### A search over crystals of space group P6_3mc for a target maximum zone-centre phonon frequency without LO shift

Here is the question. Which of these 12 crystals of space group P6_3mc has a maximum zone-centre phonon frequency without LO shift of 723.2 cm⁻¹, within 20.0 cm⁻¹? We calculate the maximum zone-centre phonon frequency without LO shift one candidate at a time, with PET-OMAD-S in UPET 0.3.1.

We start from what earlier calculations give us. That is the mean nearest-neighbour distance of every candidate, listed below.

```
candidate  mean nearest-neighbour distance (Å)
MgHgTe2                                  2.797
NaSnP                                    2.713
Cd4HgS5                                  2.526
Li6ZnS4                                  2.356
NbInC2                                   2.053
MgZnCdTe3                                2.713
KSnSb                                    3.097
ZnSe                                     2.439
TaSiC2                                   1.956
Mg2Pd3O8                                 1.982
ZnO                                      1.971
NbSiC2                                   1.952
```

For crystals of space group P6_3mc, a larger mean nearest-neighbour distance mostly goes with a lower maximum zone-centre phonon frequency without LO shift. That is what earlier results show. So it guides which candidate we pick.

The first candidate is ZnO. Its maximum zone-centre phonon frequency without LO shift comes out at 536.2 cm⁻¹. The result is too low, so the next mean nearest-neighbour distance should be smaller. NbSiC2 has 1.952 Å. It gives 717.5 cm⁻¹. This meets 723.2 cm⁻¹ within the tolerance. So the search has found its crystal.